Tuning the Fermi velocity of W (bcc) by pressure

At which pressure does the Fermi velocity of W (bcc) come to 8.32 ×10⁵ m/s, within 0.01 ×10⁵ m/s? Calculations with PBEsol in ABINIT answer this. Runs are available only at the following settings: 0, 3, 6 and 9 GPa.

The first run, at 0 GPa, gives 8.17 ×10⁵ m/s.

A first run at the edge of the range gave too low a value. There is nothing further out to try, so the search moves inward to 6 GPa, which yields 8.32 ×10⁵ m/s.

This result is close enough to the target of 8.32 ×10⁵ m/s, and the search stops after two runs.